We have 12 crystals that contain titanium. We look for one with a volume per atom of 10.55 Å³, within 0.40 Å³. Each candidate is calculated separately with PBE, using the unnamed plane-wave code. For every candidate we already know the mean atomic mass. The table gives it.

```
candidate	mean atomic mass (u)
TiH5 (P-3m1)	9
Ti4N3O (Pm-3m)	31
HfTiTaWN4 (P1)	81
TiWSi3 (P6/mmm)	63
TiTaSi4 (F222)	57
TiH5 (P6/mmm)	9
Ti16N15O (Im-3m)	31
TiTa7 (Fm-3m)	164
Ti3H2 (P-6m2)	29
TiO2 (I4/m)	27
TiSi (Amm2)	38
TiH5 (P4/nmm)	9
```

Earlier results for crystals that contain titanium show that those with a higher mean atomic mass mostly have a larger volume per atom. We use this to choose the next candidate. For TiTa7, the first candidate, we get 18.59 Å³. The value is above the target. The next candidate should have a lower mean atomic mass. We take HfTiTaWN4, whose mean atomic mass is 81 u. The result is 10.63 Å³. So this is the crystal we wanted. The search took two runs.